This search covers 10 crystals that contain aluminium. The aim is a bulk modulus of 142.7 GPa, with a tolerance of 5.0 GPa, and the bulk modulus is computed with SevenNet-l3i5 in SevenNet for one candidate at a time.

For each candidate, the formation energy is known from previous calculations, as listed below.

<table>
<tr><th>candidate</th><th>structure</th><th>formation energy (eV/atom)</th></tr>
<tr><td>Al3Ga3SbAs5</td><td>P3m1</td><td>-0.36</td></tr>
<tr><td>AlNiCuIr</td><td>R3m</td><td>-0.22</td></tr>
<tr><td>ScAlSi2O7</td><td>C2</td><td>-2.99</td></tr>
<tr><td>Ti2AlRu</td><td>P4/mmm</td><td>-0.58</td></tr>
<tr><td>Mg2Sc2AlGaO8</td><td>Pm</td><td>-2.89</td></tr>
<tr><td>ScAlIn2O6</td><td>R-3</td><td>-2.32</td></tr>
<tr><td>MnAlNi</td><td>P6_3/mmc</td><td>-0.43</td></tr>
<tr><td>Al2In2Sb3As</td><td>Pmm2</td><td>-0.19</td></tr>
<tr><td>LaAl2BiO6</td><td>P4/mmm</td><td>-2.66</td></tr>
<tr><td>ZnAl2Ga2Pt</td><td>R3m</td><td>-0.43</td></tr>
</table>

Among crystals that contain aluminium, a higher formation energy has mostly gone together with a lower bulk modulus in earlier results. That trend helps decide which candidate to try next.

We started with Al3Ga3SbAs5, which gives 58.8 GPa. That is too low, so the next candidate should have a lower formation energy. We chose ScAlIn2O6, whose formation energy is -2.32 eV/atom, and it gives 146.8 GPa. With this value inside the tolerance, the search is complete and this crystal is the answer.